For Be2C (antifluorite), we looked for the biaxial strain in the (110) plane at which the band gap was 2.049 eV, give or take 0.008 eV. We ran G0W0@LDA in ABINIT 10.8.3 at one setting after another. Before these calculations, the crystal structures had been relaxed with PBEsol. We restricted ourselves to 0, +0.8, +1.6 and +2.4 %, because no calculations could be carried out at any other setting.

At 0 %, the first calculation gave 2.094 eV. We had started at one end of the range, and the result there was already too high. Because no setting lay further out on that side, the search could only continue in the other direction. The next run used +1.6 % and returned 1.995 eV.

A straight line through the last two runs reached the target at about +0.73 %. The nearest setting available was +0.8 %, which gave 2.054 eV. That was close enough, and the search ended here.